**A worked example: screening crystals of four elements by elastic constant C12**

The task is to pick, from 10 crystals of four elements, a crystal whose elastic constant C12 is 103 GPa, give or take 5 GPa. Each candidate is calculated in turn with PET-OMat-S, using UPET 0.3.1.

Before we begin, it helps to look at the volume per atom of each candidate. The values come from earlier calculations and are shown below.

| candidate | volume per atom (Å³) |
|---|---|
| Zr2Hf2VN5 (R-3m) | 11.356 |
| Zr2NbCN2 (P3m1) | 11.981 |
| Mg6Zn2AlN (P4/mmm) | 21.597 |
| K2AuPCl6 (Fm-3m) | 26.433 |
| FeCoNiPt (R3m) | 12.563 |
| Y2CoAgBi2 (R3m) | 24.793 |
| ZrTi2WC4 (R-3m) | 10.918 |
| Ti3Mo2C2N3 (R3m) | 10.008 |
| MgAg2SiTe4 (I-4) | 31.987 |
| Al6Co3Ni2Ag (P-3m1) | 12.588 |

Among crystals of four elements, a larger volume per atom mostly goes together with a lower elastic constant C12, as earlier results show. This gives us a useful hint for choosing the next candidate. The first candidate is K2AuPCl6. Its elastic constant C12 comes out as 35 GPa. Too low. So the next pick has a smaller volume per atom. Al6Co3Ni2Ag, with 12.588 Å³, gives 103 GPa. We can stop here: this crystal meets the target of 103 GPa.